## The maximum zone-centre phonon frequency without LO shift of Al2O3 (R-3c) as a function of biaxial strain in the (0001) plane

Using PBE in Quantum ESPRESSO, we look for the biaxial strain in the (0001) plane at which Al2O3 (R-3c) reaches a maximum zone-centre phonon frequency without LO shift of 720 cm⁻¹, allowing a deviation of 3 cm⁻¹. We cannot choose the setting freely, because runs are possible only at -3.6, -2.4, -1.2 and 0 %.

A first calculation at −3.6 % yields 772 cm⁻¹. Since the first run, made at the end of the range, gave a value that was too high, every setting that could lower it lies on the same side. We take −2.4 % next and find 754 cm⁻¹.

From a straight line through the two latest points, the target should lie near −0.1 %. The closest setting available, 0 %, yields 719 cm⁻¹. With this value inside the tolerance, the search is complete after three runs.